Choosing the pressure at which Cu3Ag3Sn2 (Pmm2) attains a required mean nearest-neighbour distance

We want the pressure at which Cu3Ag3Sn2 (Pmm2) has a mean nearest-neighbour distance of 2.7239 Å, within 0.0020 Å. To find it, runs are made with PBEsol in VASP. Runs are possible at 0, 2.5, 5 and 10 GPa and at no other settings.

A first calculation at 0 GPa yields 2.7496 Å. The current value is too high. It is known that pressure usually brings the atoms closer together, so the appropriate next step is 5 GPa, for which the value is 2.7238 Å. This is within the tolerance of the target, and the search is complete. If we interpolate between the runs, the value of exactly 2.7239 Å corresponds to about 4.98 GPa.